**On the pressure required for a prescribed volume per atom of HfSiO4 (P-42_1m)**

Using VASP 6.6.1 at the r2SCAN level, we search for the pressure at which the volume per atom of HfSiO4 (P-42_1m) equals 9.62 Å³ within 0.02 Å³. The available runs are restricted to settings of 0, 2.5, 5 and 10 GPa.

The first run, at 0 GPa, gives 9.99 Å³.

The current value is too high. As pressure lowers the volume per atom, the appropriate next setting is 5 GPa, for which the calculation returned 9.80 Å³.

A linear estimate from the last two runs gives about 9.7 GPa. The nearest setting that can be used is 10 GPa, yielding 9.63 Å³.

The value thus meets the target of 9.62 Å³ within the stated tolerance, and the search ends here after three runs.

All runs described above are collected in the table below, in chronological order.

```json
[
  {"pressure (GPa)": 0, "volume per atom (Å³)": 9.99},
  {"pressure (GPa)": 5, "volume per atom (Å³)": 9.80},
  {"pressure (GPa)": 10, "volume per atom (Å³)": 9.63}
]
```